We look for the pressure at which WO3 (P6/mmm) has a minimum direct gap of 1.342 eV. A result within 0.006 eV of this counts as a match. All runs use PBEsol in VASP 6.6.1. Only the following settings are open to us for calculations: 0, 5, 10, 15 and 20 GPa. Any answer must come from one of these.

As a starting point we choose 10 GPa, and the calculation gives 1.427 eV.

The result is higher than we want, but one run cannot tell us the direction to take. We therefore make a second run at 5 GPa, which gives 1.390 eV.

If we draw a straight line through the last two results, it meets the target at roughly -1.5 GPa. We take the closest available setting, 0 GPa, and get 1.341 eV.

That result lies within the tolerance, and we can stop here. The search took three runs.